In this exercise we look among 11 crystals that contain molybdenum for one with a maximum zone-centre phonon frequency without LO shift of 1021 cm⁻¹, within 30 cm⁻¹. The maximum zone-centre phonon frequency without LO shift is calculated for one candidate at a time with PET-OMat-S in UPET 0.3.1. We can use the mean atomic mass, which is already known for all candidates, and which the table below lists.

| candidate | mean atomic mass (u) |
|---|---|
| Au7Mo (Im-3m) | 184.34 |
| RuMoN2 (P6_3/mmc) | 56.26 |
| WMoO6 (P4/n) | 46.97 |
| W2MoSi6 (C2/m) | 70.24 |
| VW2MoSi8 (P4/mmm) | 61.60 |
| NbMo (Cmm2) | 94.43 |
| CrMoO6 (Pmm2) | 30.49 |
| Ca2TiMoO6 (I4/m) | 32.00 |
| Hf2MoGeO8 (Pmm2) | 54.46 |
| VCo2MoAs4 (P-6m2) | 70.56 |
| RuMo (P4/mmm) | 98.51 |

We can guide the search with a trend seen in earlier results for crystals that contain molybdenum: where the mean atomic mass is higher, the maximum zone-centre phonon frequency without LO shift is mostly lower.

1. Our first choice is Ca2TiMoO6. Its maximum zone-centre phonon frequency without LO shift is 789 cm⁻¹.
2. That falls short of the target, so we move to CrMoO6, which has a lower mean atomic mass of 30.49 u. The calculation gives 1013 cm⁻¹.

This matches the target of 1021 cm⁻¹, so the search stops after two runs.